Which pressure gives MgO (P6_3/mmc) the wanted band gap

Using VASP 6.6.1 with PBEsol, runs for MgO (P6_3/mmc) at different values of pressure are made until the band gap comes within 0.020 eV of 3.668 eV. Available settings for the runs: 0, 4, 8, 12 and 16 GPa, and no others.

At 8 GPa, the first calculation returns 3.555 eV. The value lies below the target. Since one run cannot tell which direction helps, a second is made at 4 GPa, with 3.426 eV. Fitting a straight line to the last pair of runs points to about 11.5 GPa. At 12 GPa, the nearest setting on offer, the result is 3.674 eV. This meets the tolerance. Search finished.